## The strain along [100] under uniaxial stress required for a chosen band gap in Ge8TeSe5S2 (Pm)

Our task is to locate the strain along [100] under uniaxial stress that brings the band gap of Ge8TeSe5S2 (Pm) to 0.56 eV, within 0.01 eV, by means of rev-vdW-DF2 calculations in VASP. The admissible settings for a run are -2, -1, 0, +1 and +2 %. No other values can be treated.

The first run, at 0 %, gives 0.62 eV. The result lies above the target. To learn in which direction to move, we make a second run at -2 % and obtain 0.56 eV. This agrees with the target within the tolerance, and the search concludes.